One candidate at a time, calculations with TASK in GPAW determine the minimum direct gap until one of 9 crystals that contain aluminium gives 1.117 eV within 0.080 eV. The crystal structures come from an earlier relaxation with a different method, PBEsol. For every candidate, the mean atomic mass is already known and appears in the table.

| candidate | structure | mean atomic mass (u) |
|---|---|---|
| Al3SbP2 | I-4m2 | 44.1 |
| AlGa2N3 | I-4m2 | 34.7 |
| Al3AsP2 | P3m1 | 36.3 |
| Al7GaN8 | P3m1 | 23.2 |
| AlCuS2 | I-42d | 38.7 |
| GaAlN2 | P-4m2 | 31.2 |
| Al2InN3 | Cc | 35.1 |
| AlGaAsP | Pmm2 | 50.7 |
| AlIn2Sb3 | P3m1 | 103.7 |

For crystals that contain aluminium, earlier results link a higher mean atomic mass to a smaller minimum direct gap in most cases. The choice of the next candidate follows this trend. Al3SbP2 comes first and gives 2.061 eV. That is too high, so the next candidate has a higher mean atomic mass: AlGaAsP, with a mean atomic mass of 50.7 u. It gives 2.390 eV. Contrary to the rule of thumb, the value for AlGaAsP lies further from the target, so other factors besides the mean atomic mass play a part. Since the value lies above the target, the search picks AlIn2Sb3, whose mean atomic mass of 103.7 u is higher. It gives 1.115 eV. This matches the target of 1.117 eV, and the search ends after three runs.